The biaxial strain in the (001) plane at which the minimum direct gap of ZrSi4GeN8 (Pm) attains 2.37 eV, within 0.03 eV, was located by means of PBE calculations in SIESTA. Runs are available at -3.6, -2.4, -1.2 and 0 % and at no other settings.

At 0 %, the initial run gave a value of 2.57 eV. An extreme setting was used for the first run, and its value exceeded the target. The remaining candidates therefore all lay to one side of it. Moving to -2.4 % gave 2.29 eV. From a linear estimate through the last two runs, the target should be reached at roughly -1.7 %. At -1.2 %, the closest accessible setting, the value was 2.44 eV. Although the target of 2.37 eV is bracketed by the results for -2.4 % and -1.2 %, two neighbouring settings, neither lies within the tolerance, so the search stops without a match. The closest result is 2.44 eV, obtained with -1.2 %. Interpolating linearly, the target would be reached at roughly -1.8 %.